**Searching crystals of space group P4_2/mmc for a chosen mean nearest-neighbour distance**

Among 9 crystals of space group P4_2/mmc, one with a mean nearest-neighbour distance of 1.971 Å, within 0.020 Å, is wanted. The calculations are done with SCAN in VASP, candidate by candidate. We already have the mean atomic mass for all candidates, as listed below.

```
candidate  mean atomic mass (u)
PtTe                        161
PtS                         114
PdSe                         93
PdS                          69
PdO                          61
SnS                          75
PtSe                        137
CrO                          34
PtO                         106
```

For crystals of space group P4_2/mmc, a higher mean atomic mass has mostly gone together with a larger mean nearest-neighbour distance in earlier results, and this helps us decide which candidate to try. The search starts with PtTe, which gives 2.575 Å. Since the result is above the target, we look for a lower mean atomic mass. PdO, at 61 u, gives 2.027 Å. The value lies above the target. We therefore choose a crystal with a lower mean atomic mass, namely CrO (34 u), which gives 1.985 Å. That is close enough to 1.971 Å, and the search among the crystals is complete.